Calculations with PBE+D3(BJ) in GPAW are used to find the number of layers that gives MoTeSe (P-3m1) a band gap of 1.34 eV, with a tolerance of 0.05 eV. Runs are available at 1, 2, 3 and 5 layers and at no intermediate or further settings.

The run at 3 layers is the first and gives 0.44 eV. The first value is under the target. To find which way to go, 5 layers is tried next, which gives 0.39 eV. Since the last step was in the wrong direction, 2 layers on the other side is tried next. The result is 1.01 eV. Continuing in the same direction to 1 layer gives 1.36 eV, as the previous step was too short. This is sufficiently close to the target of 1.34 eV, so the search ends after four runs.